Screening films with (11-20) faces for a chosen ionisation energy

Which of 10 films with (11-20) faces has an ionisation energy of 5.9 eV, within 0.1 eV? We answer this one candidate at a time. Each calculation uses HSE06 in VASP 6.6.1. A separate relaxation with PBEsol gave the crystal structures.

Earlier calculations give the band gap of each candidate. The table lists these values.

```
candidate          crystal structure             film  band gap (eV)
Al3Sb2As(11-20)                 P3m1            4.2 Å           2.23
CaMgTe2(11-20)                  P3m1            7.1 Å           3.24
Si2GeSn(11-20)                   R3m  6.1 Å, H-capped           2.14
ZnTe(11-20)                   P6_422            7.8 Å           1.34
YScAlN3(11-20)                  P3m1            8.0 Å           1.71
AlBN2(11-20)                    P3m1            8.6 Å           3.84
Al2TeC(11-20)                    R3m            9.1 Å           1.11
Al4GaSb2P3(11-20)                R3m            8.1 Å           1.46
Mg5SeS4(11-20)                   R3m            6.0 Å           3.86
GaInSbP(11-20)                  P3m1            8.4 Å           1.72
```

For films with (11-20) faces, band gaps and ionisation energies mostly rise together in earlier results. So a larger band gap points to a higher ionisation energy. The choice follows this rule.

The first candidate is Mg5SeS4(11-20). Its ionisation energy comes out as 6.6 eV. The value is too high. We choose CaMgTe2(11-20), whose band gap is smaller, at 3.24 eV. It returns 5.8 eV. The result meets 5.9 eV. So this crystal is the answer.